Which of 12 crystals that contain oxygen has a density of 5.104 g/cm³, within 0.100 g/cm³? To find out, we calculate the density for one candidate after another with HSE06 in the unnamed plane-wave code.

Below, each candidate is shown with its mean atomic mass, known beforehand.

```
candidate	structure	mean atomic mass (u)
Ca2ScRuO6	Fm-3m	32
SrW2O6	C2/m	61
Hf2N2O	I4/mmm	80
Ba2TaAlO6	Fm-3m	58
Mg2VO3	C2/m	25
BaTiO3	R-3	47
Sr3PbO4	Pm-3m	67
Sr2SiO4	I4/mmm	38
LuScV2O8	I-4m2	37
ZnSiO3	R-3	28
Ge2Sb2O	Cmc2_1	81
TiO2	I4_1/amd	27
```

Since earlier results for crystals that contain oxygen show that those with a higher mean atomic mass mostly have a higher density, we let the mean atomic mass guide which candidate comes next.

For Hf2N2O, the first candidate, the calculation yields 7.692 g/cm³. Because the result is too high, we choose Sr2SiO4 next, whose mean atomic mass of 38 u is lower. Its value is 5.310 g/cm³. From a straight line through the previous two points, the target should correspond to a mean atomic mass near 34 u. Ca2ScRuO6, with 32 u, is the closest candidate left and comes out at 4.389 g/cm³. A linear estimate based on the last two results points to a mean atomic mass of about 37 u. Among the candidates still open, LuScV2O8 (37 u) is nearest, giving 5.084 g/cm³. This crystal meets the tolerance, and the search closes after four runs.